This page records a search among 14 crystals of four elements for an effective hole mass of 1.003 mₑ, with a tolerance of 0.060 mₑ. Each candidate is calculated in turn with optB86b-vdW in VASP. Before these calculations, all structures had been relaxed using PBEsol. The table below lists the minimum direct gap for each candidate, taken from earlier calculations.

| candidate | structure | minimum direct gap (eV) |
|---|---|---|
| La2ScAlO6 | P4/mmm | 3.0 |
| BaHfAl2O6 | I-42m | 3.4 |
| Sr2ZrGeO6 | Amm2 | 2.8 |
| CdPbSeS | R3m | 0.9 |
| AlGa2In3P6 | P31m | 1.0 |
| KLuCdH6 | P3m1 | 1.5 |
| ZrTiPb2O6 | I4/m | 2.3 |
| LaScAl2O6 | I-42m | 3.1 |
| TaNbAg2O6 | R3 | 1.8 |
| Ba2GeSnF12 | C2/m | 5.4 |
| Al2GaInN4 | P3m1 | 1.0 |
| Mg3Cd4Te6Se | Cm | 1.2 |
| KLuZnH6 | P3m1 | 1.6 |
| LaYAl2O6 | I-42m | 3.7 |

In earlier work on crystals of four elements, the effective hole mass has generally been larger where the minimum direct gap is larger, so we pick candidates with that in mind.

1. We start with La2ScAlO6, which gives 0.760 mₑ.
2. Since the value is too low, a crystal with a larger minimum direct gap comes next. That is BaHfAl2O6, at 3.4 eV, and it yields 0.992 mₑ.

The result meets the target of 1.003 mₑ, so this is the crystal we wanted.